Finding the biaxial strain in its plane at which the band gap of Ge2TeSe (single layer) is 0.856 eV, within 0.009 eV, took several r2SCAN calculations in GPAW 26.7.0, which I describe below. Before these calculations, the structures were relaxed with r2SCAN+rVV10. Runs are possible only at 0, +0.5, +1 and +2 %, so that is the set of settings to choose from.

I started at 0 % and got 0.742 eV. Since the starting run sat at the extreme end of the range and its result was already too low, the search could only move the other way. I tried +1 % next and got 0.855 eV. Since this lies within the tolerance, the search was complete after two runs.